# Solution: choosing one of the crystals that contain cadmium by its effective electron mass

Question: which of these 12 crystals that contain cadmium reaches an effective electron mass of 0.30 mₑ, within 0.01 mₑ? I answer it by calculating candidates one by one with rSCAN in VASP.

Here is the minimum direct gap of each candidate as known from earlier calculations.

| candidate | structure | minimum direct gap (eV) |
|---|---|---|
| Al4CdO7 | C2/c | 3.777 |
| BeCd2Te2S | I-4m2 | 1.341 |
| Cd5Se4S | R3m | 1.002 |
| Cd4HgSe5 | I-4m2 | 0.595 |
| CdPbSe2 | P3m1 | 1.872 |
| CdPbS2 | P3m1 | 2.126 |
| MgCd2Te2S | I-4m2 | 1.558 |
| CdSnO3 | R-3 | 1.863 |
| Ba4CdO5 | I4/m | 2.638 |
| ZnCd4Se5 | I-4m2 | 1.072 |
| ZnCd2F6 | P-3m1 | 4.148 |
| MgCd4Se5 | I-4m2 | 1.330 |

In earlier results for crystals that contain cadmium, the effective electron mass is mostly larger when the minimum direct gap is larger. This tells me which candidate to try.

1. First I calculate Cd5Se4S: 0.10 mₑ.
2. The result is below the target. Next I try Ba4CdO5, whose minimum direct gap is larger (2.638 eV), and obtain 0.42 mₑ.
3. A linear estimate from the last two results gives a minimum direct gap of about 2.024 eV. The closest remaining candidate is CdPbS2 (2.126 eV), which yields 0.42 mₑ.
4. The value is too high, so the next candidate is MgCd4Se5, with a smaller minimum direct gap of 1.330 eV. It yields 0.12 mₑ.
5. Linear estimate: a minimum direct gap of about 1.808 eV. Among the remaining crystals CdSnO3 is closest, with 1.863 eV, and I find 0.20 mₑ.
6. Since that falls short, I pick CdPbSe2, with the larger minimum direct gap of 1.872 eV. Its result is 0.37 mₑ.

Answer: no match found. Going by the results so far and the rule I followed, the minimum direct gap of the wanted crystal should lie between 1.863 eV and 1.872 eV. No untried candidate falls in this interval. The nearest value came from CdPbSe2, with 0.37 mₑ.